### Strain along [1-100] under uniaxial stress required for a target volume per atom in CdCN2 (R-3m)

This memo describes a search for the strain along [1-100] under uniaxial stress at which CdCN2 (R-3m) has a volume per atom of 13.35 Å³, within 0.01 Å³. Each run is a calculation with r2SCAN in VASP 6.6.1. The available settings are limited to -0.75, 0, +0.75 and +1.5 %, and no runs are possible between or beyond them.

We start at 0 %, which gives 13.31 Å³. So far the result is too low. It is known that stretching a crystal usually gives it more volume, and this points to +0.75 % as the next setting. That run gives 13.35 Å³. With this result inside the tolerance, the search for 13.35 Å³ is complete after two runs.